### A target transverse speed of sound among crystals that contain bismuth

Which of 12 crystals that contain bismuth has a transverse speed of sound of 3.7 km/s, within 0.1 km/s? The transverse speed of sound is calculated for one candidate at a time with PBE in the unnamed code. The table below lists the mean nearest-neighbour distance for each candidate. These values come from earlier calculations.

```
candidate,structure,mean nearest-neighbour distance (Å)
Bi5Sb3,R3m,3.037
La2FeBiO6,R-3,2.156
Li4Mg3Bi,Im-3m,2.985
LaPtBi,half-Heusler,3.019
KHf2BiO6,C2/m,2.102
AgBiO2,R-3m,2.159
LiGe2BiO6,P4/mmm,2.035
La4Bi3Sb,Pm-3m,3.315
Nb3Bi,Pm-3n,2.766
LuPtBi,half-Heusler,2.893
Sr2NbBiO6,Amm2,2.040
YScAlBiO6,R3,2.050
```

Among crystals that contain bismuth, a larger mean nearest-neighbour distance mostly goes with a lower transverse speed of sound, as earlier results show. We use this to choose among the candidates. Starting with Bi5Sb3, we obtain 1.4 km/s. Too low. Following the rule of thumb, we pick Sr2NbBiO6, with a smaller mean nearest-neighbour distance of 2.040 Å. The result is 1.8 km/s. This is too low, so the next candidate should have a smaller mean nearest-neighbour distance. We take LiGe2BiO6, whose mean nearest-neighbour distance is 2.035 Å. It gives 3.6 km/s. This matches the target of 3.7 km/s within the tolerance, so this crystal is the one we are looking for.